Selecting from crystals of three elements by effective electron mass

Sought: a crystal among 10 crystals of three elements with an effective electron mass of 0.61 mₑ, to within 0.04 mₑ. Calculations use PBE in the unnamed code, one candidate after another. Each candidate's minimum direct gap is known from earlier calculations and appears in the following table.

```json
[
  {"candidate": "ScGaO3 (R-3c)", "minimum direct gap (eV)": 3.13},
  {"candidate": "TaCuO3 (Cmcm)", "minimum direct gap (eV)": 1.62},
  {"candidate": "MgZn2Se3 (Pmm2)", "minimum direct gap (eV)": 1.51},
  {"candidate": "InOF (Fddd)", "minimum direct gap (eV)": 1.32},
  {"candidate": "Be3PbO4 (P-62c)", "minimum direct gap (eV)": 3.47},
  {"candidate": "HfTiO4 (P-3m1)", "minimum direct gap (eV)": 3.49},
  {"candidate": "TiGeO4 (Cmmm)", "minimum direct gap (eV)": 1.23},
  {"candidate": "TaInO4 (Cmmm)", "minimum direct gap (eV)": 2.46},
  {"candidate": "HgSO4 (Pmn2_1)", "minimum direct gap (eV)": 1.69},
  {"candidate": "YGa2N3 (P-3m1)", "minimum direct gap (eV)": 1.39}
]
```

Among crystals of three elements, a larger minimum direct gap mostly goes with a larger effective electron mass, according to earlier results. The choice of candidate follows this.

1. The first candidate is MgZn2Se3, and its effective electron mass comes out as 0.13 mₑ.
2. Too low, so the search moves to a larger minimum direct gap. TaInO4, at 2.46 eV, gives 0.59 mₑ.

This crystal meets the target within the tolerance, which ends the search.